## Finding a target band gap among crystals of space group P-1

Which of 10 crystals of space group P-1 has a band gap of 0.543 eV, within 0.050 eV? The band gap is calculated with PBE+D3(BJ) in GPAW, one candidate at a time.

For each candidate, the mean nearest-neighbour distance is known from earlier work. The table collects these results.

| candidate | mean nearest-neighbour distance (Å) |
|---|---|
| Sn3Se4S2 | 2.6439 |
| ZrTiCl8 | 2.3248 |
| MnS2 | 2.2193 |
| ReSeS | 2.4116 |
| NbSeSBr2 | 2.4566 |
| Sb8Te10SeS | 2.9806 |
| MnReS4 | 2.2845 |
| Sb4Te5S | 2.9679 |
| ZrHf3Se8 | 2.6689 |
| NbSe2Br2 | 2.5428 |

In earlier results for crystals of space group P-1, the mean nearest-neighbour distance and the band gap mostly move in opposite directions. A larger mean nearest-neighbour distance thus points to a smaller band gap. This guides the choice.

We start with NbSe2Br2. The calculated band gap is 0.831 eV.

This is too high. So a crystal with a larger mean nearest-neighbour distance is next: Sn3Se4S2, with a mean nearest-neighbour distance of 2.6439 Å. It gives 0.576 eV.

This is the crystal that was looked for. The search took two runs.